In this exercise, the pressure is varied until the volume per atom of Ni3Cu3Sn2 (R-3m) equals 12.899 Å³ within 0.040 Å³. The values are calculated with PBE using the unnamed plane-wave code. Only the settings 0, 2.5, 5, 7.5 and 10 GPa may be used for runs. Intermediate values are not accessible.

A first calculation at 2.5 GPa gives a value of 13.500 Å³. As the value found so far is too high and pressure lowers the volume per atom, the search continues with 5 GPa. The result at this setting is 13.285 Å³. A straight line through the last two runs reaches the target at about 9.5 GPa. The nearest available setting is 10 GPa, which gives 12.908 Å³. This agrees with the target within the tolerance, and the search concludes.